The target is an in-plane stress of 1.803 GPa for HfCd2 (P6_3/mmc), within 0.400 GPa. To find the biaxial strain in the (0001) plane that gives it, runs with PBEsol in VASP 6.6.1 were made. Only the following settings are available for the runs: -2, -1, +1 and +2 %.

A first run at +2 % results in 3.344 GPa.

So far the value is too high. Since more stretching needs more tensile stress, the next setting lies on the side that corrects this, and +1 % gives 1.821 GPa. With this, the search is complete after two runs.